It was to be determined which of 10 crystals of space group Cc has a formation energy of -0.57 eV/atom within 0.07 eV/atom. Candidates were calculated one after the other using VASP at the PBEsol level.

The table below gives the mean nearest-neighbour distance of each candidate, as obtained in earlier calculations.

```
candidate,mean nearest-neighbour distance (Å)
TiSiN2O,1.7109
Si2Ge3Sn,2.4377
Sc2Al2GaSb5,2.6923
MgZn3O4,1.9683
Cs4SnTeS3,2.9163
Ga2PbO4,1.9054
YAlGaN3,1.9565
SiGeO4,1.6393
Ag2SiTe3,2.5901
Be3Te2S,2.2124
```

For crystals of space group Cc, it was found earlier that the formation energy is mostly higher where the mean nearest-neighbour distance is larger. This trend is used in selecting candidates.

The first candidate was SiGeO4, for which a formation energy of -2.27 eV/atom was obtained. Since the last result was too low, a candidate with a larger mean nearest-neighbour distance was taken. For Ag2SiTe3 (2.5901 Å), -0.02 eV/atom was obtained. Drawing a straight line through the previous two results pointed to a mean nearest-neighbour distance of about 2.3577 Å. Among those left, Si2Ge3Sn (2.4377 Å) was closest. Its result was 0.04 eV/atom. Against expectation, the value for Si2Ge3Sn lies further from the target. Evidently the mean nearest-neighbour distance does not determine the outcome alone. The search was continued. A result above the target was obtained, so Be3Te2S was selected, having a smaller mean nearest-neighbour distance of 2.2124 Å. The calculation gave -0.55 eV/atom. This crystal is therefore the one that was sought, and the search is ended.